The task is to determine at which strain along [11-20] under uniaxial stress the density of MgZnO2 (R-3m) comes to 5.341 g/cm³ within 0.006 g/cm³. Each run is a PBEsol calculation in the unnamed code. We are restricted to the settings -1.5, 0, +1.5 and +3 %, and no other runs can be performed.

The first run, at 0 %, gives 5.301 g/cm³. At this stage the value is too low. It is known that stretching a crystal usually lowers its density, and so the setting −1.5 % should bring the value closer to the target. The run gives 5.339 g/cm³. That is close enough to 5.341 g/cm³ to meet the tolerance, and the search is therefore finished.